The question here is what share of Cs replaced by K brings the lattice parameter a of Cs3ScV2O8 (P-3m1) to 5.87 Å, to within 0.01 Å. Calculations with PBE in VASP 6.6.1 answer it. The runs are limited to the following settings: 0, 33.3, 66.7 and 100 %.

The first calculation, at 0 %, gives 5.97 Å.

First run: an extreme setting, and the value is too high. There is nothing further out in that direction, so the search moves the other way. 66.7 % gives 5.87 Å.

That meets the target of 5.87 Å within the tolerance. The search is finished.